# Finding the biaxial strain in the (10-10) plane that gives AlH3 (R-3c) the longitudinal speed of sound I want

The question is at which biaxial strain in the (10-10) plane the longitudinal speed of sound of AlH3 (R-3c) reaches 8.046 km/s, within 0.020 km/s, and PBEsol calculations in Quantum ESPRESSO are used to find it. We can run the calculation at -1, 0, +1 and +2 % and at no other setting.

The search begins at 0 %, which gives 8.175 km/s. The result lies above the target, and a second run at +2 % is needed to see which way the value moves. It comes out at 7.923 km/s. Drawing a straight line through the two most recent points puts the target near +1.0 %, so the next run is at +1 %, the closest setting available, and it yields 8.047 km/s. The result is within the tolerance, which ends the search after three runs.